## Reaching a target density in Zr4Pd3PtSi4 (Pm) by varying the share of Si replaced by Ge

We want the share of Si replaced by Ge at which Zr4Pd3PtSi4 (Pm) has a density of 9.33 g/cm³. A deviation of up to 0.05 g/cm³ is acceptable. The calculations use PET-OMat-S in UPET. Runs are available only at 0, 25, 50, 75 and 100 %.

First run: at 75 %, the result is 9.06 g/cm³. This value is too low. One run does not show which way to go. So a second run is made at 50 %, and it gives 8.81 g/cm³. The last step made things worse. Going to 100 % instead, on the other side, gives 9.31 g/cm³. The result is close enough to 9.33 g/cm³. The search is complete after three runs.